One candidate at a time, the density of states near the Fermi level of 10 crystals of space group Pmc2_1 is calculated with LDA in VASP until one lies within 0.020 states/eV per atom of 0.243 states/eV per atom. Before these calculations, all structures were relaxed with PBEsol.

Each candidate's mean atomic mass, known beforehand, appears in the table below.

```
candidate	mean atomic mass (u)
TiAl2Rh	51
ZrHfSi2	81
Ni2SiGe	55
Rh2SiGe	77
TiAl2Ni	40
TiVS2	41
TiAl2Pt	74
Al2CoPt	77
Pt2SiGe	123
ZrTiSi2	49
```

In earlier results for crystals of space group Pmc2_1, the density of states near the Fermi level is mostly lower where the mean atomic mass is higher. This is used to choose the next candidate.

1. A first calculation, for ZrTiSi2, yields a density of states near the Fermi level of 0.296 states/eV per atom.
2. With the result too high, Ni2SiGe is chosen for its higher mean atomic mass of 55 u. It yields 0.277 states/eV per atom.
3. According to a straight line through the last two points, a mean atomic mass of about 66 u should meet the target. The closest remaining choice, TiAl2Pt at 74 u, gives 0.757 states/eV per atom.
4. The result for TiAl2Pt moved away from the target, against the rule of thumb, so the mean atomic mass is not all that counts. The search continues. With the result too high, Pt2SiGe is chosen for its higher mean atomic mass of 123 u. It yields 0.234 states/eV per atom.

Its value matches the target of 0.243 states/eV per atom within the tolerance, so the search ends here.